Here the shear strain between [1-100] and [11-20] serves as the setting to be tuned. The goal is an electron mean free path at 300 K of 52.14 nm for CoPtO2 (R-3m), within 0.30 nm, as calculated with PBEsol in the unnamed plane-wave code. Only the settings 0, +1.5, +3 and +4.5 % are accessible in the calculations.

The search begins at 0 %, which gives 56.16 nm. The first run was made at an extreme setting. Its result was too high. This left only the settings on one side as candidates. The next choice was +1.5 %, which gave 54.94 nm.

A straight line through the last two runs reaches the target at about +4.9 %. The nearest available setting is +4.5 %, which gives 49.52 nm. The last two runs suggest, by a linear estimate, a setting of about +3.0 %. The closest available one is +3 %. It gives 52.25 nm. The run at +3 % gives 52.25 nm, which meets the target. In total, four runs were needed.

The table below lists every run described above, in the order in which it was made.

| strain (%) | electron mean free path at 300 K (nm) |
|---|---|
| 0 | 56.16 |
| 1.5 | 54.94 |
| 4.5 | 49.52 |
| 3 | 52.25 |